Which of these 17 crystals of four elements has a volume per atom of 25.71 Å³, within 0.60 Å³? To find out, I calculate the volume per atom for one candidate at a time with r2SCAN+D3(BJ) in the unnamed code. The mean atomic mass of each candidate is already known and is listed below.

| candidate | mean atomic mass (u) |
|---|---|
| AlGa2In3As6 (C2) | 80.0 |
| MgZnCdO3 (Cm) | 41.7 |
| Ag2HgGeSe4 (I-42m) | 100.6 |
| LiIn2BiS2 (I-4m2) | 84.9 |
| AlGa4InP6 (R3) | 50.5 |
| Mg2SiGeSe6 (R3) | 62.3 |
| GaCdCuS3 (Cm) | 57.0 |
| ScBiS2O (P4/nmm) | 66.8 |
| HfPtSe3S (P3m1) | 107.1 |
| NaLaTi2O6 (P4/mmm) | 35.4 |
| In4TeSeS2 (P3m1) | 91.2 |
| ScInCdO4 (R3m) | 48.0 |
| MgSi2GeO7 (C2) | 24.1 |
| NaTi2HO5 (Cm) | 22.2 |
| KTi2BiO6 (C2/m) | 44.0 |
| TaNbW2S8 (Cm) | 74.8 |
| YSc2InN4 (P2/m) | 43.7 |

Among crystals of four elements, a higher mean atomic mass has mostly gone with a larger volume per atom in earlier results. That helped decide which candidate to try. I started with KTi2BiO6, which gave 16.13 Å³. Since the result is below the target, I moved to a higher mean atomic mass and took LiIn2BiS2 (84.9 u), which gave 26.65 Å³. Drawing a straight line through the last two results, the target should lie near a mean atomic mass of 81.2 u. The closest remaining candidate is AlGa2In3As6 (80.0 u), which gave 25.15 Å³. Since that is close enough to 25.71 Å³, this crystal is the one the search was meant to find, and the search ends after three runs.